A search by electron affinity among films that contain selenium

Which of these 9 films that contain selenium has an electron affinity of 4.010 eV, within 0.050 eV? Each candidate is calculated in turn, with PBE+D4 in VASP. Before these calculations, the structures were relaxed with PBEsol. From earlier calculations, the band gap is known for every candidate. It is listed below.

| candidate | crystal structure | film | band gap (eV) |
|---|---|---|---|
| Cd2SeS(11-20) | R3m | 6.3 Å | 1.7 |
| Ga2Se3(0001) | P6_122 | 16.0 Å | 1.0 |
| BiSeCl(001) | Pnma | 11.2 Å | 1.7 |
| BiSb3Te5Se(010) | Cm | 4.3 Å | 1.2 |
| K3Ca3Se2C3O7F3(11-20) | – | 8 Å, Se at the surface | 2.8 |
| MgCdSeS(11-20) | R3m | 4.2 Å | 2.6 |
| Bi2SeO2(101) | I4/mmm | 11.1 Å | 1.4 |
| ZnSe(110) | zinc blende | 6.0 Å | 2.0 |
| CdSe(110) | zinc blende | 12.9 Å | 1.2 |

Earlier results for films that contain selenium show a trend. Those with a larger band gap mostly have a smaller electron affinity. This guides the choice.

The search begins with ZnSe(110), whose electron affinity is 3.631 eV.

The value falls short. The choice moves to a smaller band gap: Cd2SeS(11-20), at 1.7 eV. It gives 4.044 eV.

Cd2SeS(11-20) gives 4.044 eV. This meets the target of 4.010 eV. The search took two runs.